At which pressure does the minimum direct gap of YOF (R-3m) reach 5.063 eV, within 0.004 eV? We answer this with a series of WC calculations in FLEUR MaX-R8.1. All structures had previously been relaxed with PBEsol, a different method from the one used for the properties. Runs were possible at 0, 2.5, 5 and 10 GPa and at no other settings, which limits the question to these points.

The first run, at 0 GPa, gives 4.973 eV. With the first run at a limit of the range and its value too low, the search could move in one direction only. It turned next to 5 GPa, and the result was 5.021 eV. Drawing a straight line through the last two results places the target near 9.4 GPa. The run at 10 GPa, the nearest possible setting, gives 5.062 eV. This lies within the tolerance, so the search ends here.